Among 14 crystals of space group P-43m, we look for one with a density of 4.835 g/cm³, to within 0.200 g/cm³. Candidates are calculated one after another with r2SCAN in VASP.

The mean atomic mass of each candidate is already known and is listed below.

```
candidate    mean atomic mass (u)
Hg4Se3S                     133.9
Mg7CdSi4                     32.9
Mg3Sb2P4                     48.9
Ti4PdPt3Si4                  83.0
Zr3TiCo4Sb4                  87.0
Mg3Pd3P4                     51.6
Ca3ZnO4                      31.2
NaLi7Se4                     32.3
NiCu4Pd7Sn4                  95.8
Ca4Cl5F3                     32.9
Mg3ZnS4                      33.3
Cd4TeSe3                    101.8
Cs4NCl                       96.8
Ga4BiP3                      72.6
```

For crystals of space group P-43m, earlier results link mean atomic mass and density: where the mean atomic mass is higher, the density is mostly higher. This trend guides the choice.

First comes Hg4Se3S, whose density is 7.726 g/cm³. The result is too high. With a lower mean atomic mass of 96.8 u, Cs4NCl is next and gives 2.503 g/cm³. From a straight line through the two latest results, the target lies at a mean atomic mass of roughly 113.4 u. We take Cd4TeSe3, with 101.8 u, and obtain 5.554 g/cm³. Outcome of the search: no crystal found. The guiding rule, applied to the data collected, narrows the mean atomic mass of the wanted crystal to the range from 96.8 u to 101.8 u. No candidate left untried has a mean atomic mass inside it. Closest so far: Cd4TeSe3, at 5.554 g/cm³.